We want to find the pressure at which CrMo3CN3 (Pm) has a lattice parameter a of 5.513 Å, to within 0.001 Å. The calculations are done with PBEsol in VASP. For this question, only the settings 0, 1.5, 3 and 6 GPa are open to us in the runs.

At 1.5 GPa, the first calculation gives 5.507 Å. Known from physics: pressure usually shortens the lattice parameters. With the current value too low, the search moves to 0 GPa and obtains 5.513 Å. The target is reached within the tolerance after two runs, and the search is complete.